Here it is shown how one of 11 crystals of three elements can be found with a volume per atom within 0.4 Å³ of 21.8 Å³. Each calculation is made with PBE in VASP and covers a single candidate.

The table below gives the known mean atomic mass of all candidates.

| candidate | structure | mean atomic mass (u) |
|---|---|---|
| Ga5InP6 | P-4m2 | 54.1 |
| Hf3SnS8 | R-3m | 75.9 |
| ZrSn2S3 | I4/mmm | 70.8 |
| In3SbAs2 | P6_3mc | 102.7 |
| ZnAg2S2 | P-6m2 | 69.0 |
| NbPdSe3 | P-6m2 | 87.2 |
| SnPb5Se6 | Pm | 135.7 |
| ZnSb2S6 | Fm-3m | 55.7 |
| Be3PbO | Pm-3m | 50.0 |
| LuNb3Si3 | Pm-3m | 76.8 |
| SmAuSe3 | cubic perovskite | 116.8 |

From earlier results it is known that, for crystals of three elements, the volume per atom is mostly larger when the mean atomic mass is higher. This rule, which is limited to crystals of three elements, is followed here.

First, SmAuSe3 is calculated, and a value of 26.0 Å³ is found. This result is too high, so a crystal with a lower mean atomic mass is chosen next: In3SbAs2, whose mean atomic mass is 102.7 u. It gives 31.9 Å³. For In3SbAs2, the result moved away from the target rather than towards it. It can be seen that mean atomic mass is not the only thing that matters. The search is therefore carried on. A lower mean atomic mass should bring the value down, so Ga5InP6 is chosen, with 54.1 u. Its result is 21.8 Å³. The crystal that was sought has thus been found.